## Finding the pressure that gives MnAu2 (I4/mmm) a target Fermi velocity

For MnAu2 (I4/mmm), I searched for the pressure that brings the Fermi velocity to 8.05 ×10⁵ m/s ± 0.01 ×10⁵ m/s. All runs used PBEsol in FLEUR MaX-R8.1. The geometries come from a prior relaxation with PBE. My runs are restricted to a fixed set of settings, namely 0, 5, 10 and 15 GPa.

I started at 0 GPa and obtained 7.85 ×10⁵ m/s. Because the first result was too low at the extreme setting, only one side of the range is left to search. I took 10 GPa next and obtained 8.13 ×10⁵ m/s. A straight line through the last two runs reaches the target at about 7.1 GPa. The nearest available setting is 5 GPa, which gave 8.05 ×10⁵ m/s. The result lies within the tolerance of the target, so no further runs are needed.